Goal: the biaxial strain in the (11-20) plane that brings the density of GeSiC2 (R3m) to 4.742 g/cm³, within 0.008 g/cm³. Each run is a calculation with PET-OMAD-S in UPET 0.3.1. Runs are possible only at the following settings: -1, -0.5, 0, +0.5 and +1 %.

First run: at 0 %, the value is 4.663 g/cm³. The value so far is too low. Since stretching a crystal usually lowers its density, the next run moves to -0.5 %, which gives 4.702 g/cm³. A linear estimate from the last two points puts the target near -1.01 %. I run at -1 %, the closest setting, and get 4.740 g/cm³. The result is within the tolerance, so no further runs are needed. The search took three runs in total.

Below is the full list of these runs, in the order in which they were run.

| strain (%) | density (g/cm³) |
|---|---|
| 0 | 4.663 |
| -0.5 | 4.702 |
| -1 | 4.740 |